At which strain along [111] under uniaxial stress does the density of TaC (rock salt) come to 14.513 g/cm³, within 0.010 g/cm³? Calculations with r2SCAN in the unnamed code give the answer. Keep in mind that runs exist for -1.5, 0, +1.5 and +3 % only.

We start at 0 %, which gives 14.423 g/cm³. We know that stretching a crystal usually lowers its density. With the value too low, the next run uses -1.5 % and gives 14.518 g/cm³. With this result the target of 14.513 g/cm³ is met, and the search ends. Interpolation between the runs places an exact 14.513 g/cm³ at about -1.42 %.